The objective was a density of 14.0 g/cm³, within 0.2 g/cm³, from one of 9 crystals that contain molybdenum. Candidates were calculated one after another in the unnamed code with LDA. For all candidates, the mean atomic mass was available beforehand, as listed below.

| candidate | structure | mean atomic mass (u) |
|---|---|---|
| Hf4W3MoSi8 | Pm | 99.13 |
| MoSi2 | P6_222 | 50.71 |
| Zr4W3MoSi8 | Pm | 77.32 |
| Ti4W3MoSi8 | Pm | 66.48 |
| Nb2PtIrMo4 | Pm | 119.61 |
| WMo2 | P-3m1 | 125.25 |
| W3Mo5N8 | Pm | 71.46 |
| AlOs2Mo | Heusler | 125.85 |
| Hf3W3Mo2N8 | Pm | 86.93 |

The choice was guided by earlier results for crystals that contain molybdenum, among which a higher mean atomic mass mostly went with a higher density. The first candidate was W3Mo5N8, with a density of 12.2 g/cm³. To bring the value up, a higher mean atomic mass was needed. Hf3W3Mo2N8, at 86.93 u, was calculated and returned 14.0 g/cm³. The requirement was met, and no further crystals were examined.